### Finding the strain along [11-20] under uniaxial stress that gives Ba2SrTi3O9 (P-3m1) a chosen volume per atom

For Ba2SrTi3O9 (P-3m1), the strain along [11-20] under uniaxial stress is sought at which the volume per atom comes to 12.460 Å³ (within 0.009 Å³). The runs use rigid-ion Morse in LAMMPS. Only the settings -3, -2, -1 and 0 % are available for runs.

The search starts at 0 %, which gives 12.579 Å³.

So far the value is too high, and stretching a crystal usually gives it more volume. Hence the next run uses -2 %. Result: 12.460 Å³.

This lies within the tolerance of the target, so no further run is needed. Total: two runs.